**Debye temperature of crystals that contain silicon: locating a target value**

Task: find, among 12 crystals that contain silicon, a crystal whose Debye temperature is 588.70 K (tolerance 20.00 K). Method: PET-OMat-S, program: UPET, one candidate per run. The table below gives the known mean atomic mass of each candidate.

| candidate | structure | mean atomic mass (u) |
|---|---|---|
| NiPt3Si4 | Cm | 94.53 |
| TaWSi3Ge | Amm2 | 86.95 |
| Hf5SiN8 | F-43m | 73.76 |
| VIrSi | P-62m | 90.42 |
| Ti2V2Si3Ge | Pm | 44.31 |
| TiWSi4 | F222 | 57.34 |
| W3Si4Ge2 | Fmm2 | 89.90 |
| HgPdSi2 | Cmcm | 90.80 |
| SiSn3Pb2 | Cm | 133.10 |
| Zr2TiPtSi4 | Pm | 67.22 |
| CrWSi4 | Cmmm | 58.03 |
| ZrPdSi2 | Pmn2_1 | 63.45 |

Earlier results for crystals that contain silicon show that those with a higher mean atomic mass mostly have a lower Debye temperature. This guides the choice of the next candidate. For NiPt3Si4, the first candidate, the calculated Debye temperature is 335.98 K. To raise the result, TiWSi4 is taken next, with a lower mean atomic mass of 57.34 u. It gives 585.69 K. The result is within the tolerance, so this is the crystal that was looked for.